This entry follows a search through 9 crystals of space group I-42d that contain nitrogen for a Grüneisen parameter of 0.946, within 0.010. Each candidate is calculated in turn with PET-OMAD-S, using UPET 0.3.1.

Earlier calculations have already provided the shear modulus for all candidates. They are:

```
candidate  shear modulus (GPa)
GaInN2                      72
MgGeN2                      77
ScInN2                      43
TiAlN2                      77
InAlN2                      74
GaAlN2                     107
NaPN2                       87
CuPN2                       97
InBN2                      120
```

The choice is guided by earlier results for crystals of space group I-42d that contain nitrogen, where the Grüneisen parameter is mostly larger when the shear modulus is higher.

1. First up is ScInN2. Its Grüneisen parameter comes out at 0.608.
2. The result is below the target, so the next candidate should have a higher shear modulus. GaInN2, with 72 GPa, comes out at 0.808.
3. That is too low, so next comes a crystal with a higher shear modulus: NaPN2, at 87 GPa. It gives 0.886.
4. A straight line through the last two results puts the target at a shear modulus of about 99 GPa. Of the crystals left, CuPN2 comes nearest (97 GPa) and gives 1.603.

After four runs, the search ends without a match. Going by the results so far and the rule behind the search, the crystal we want should have a shear modulus between 87 GPa and 97 GPa, but none of the untried candidates falls in that range. The nearest result was NaPN2's, at 0.886.